Search over strain along [111] under uniaxial stress for a target mean nearest-neighbour distance in Ge (diamond)

Task: find the strain along [111] under uniaxial stress at which the mean nearest-neighbour distance of Ge (diamond) reaches 2.4285 Å, within 0.0020 Å. Calculations use PBEsol in ABINIT 10.8.3. The search is confined to -2.4, -1.2, 0, +1.2 and +2.4 %, since runs are possible at these settings only.

The first run, at 0 %, gives 2.4579 Å. Status: the value is too high. It is known that stretching a crystal usually moves its atoms apart. Setting -1.2 % lies on the side this indicates, and its result is 2.4420 Å.

A straight line through the last two runs reaches the target at about -2.2 %. The nearest available setting, -2.4 %, gives 2.4279 Å. The search ends here, since the result is close enough to the target. Total: three runs.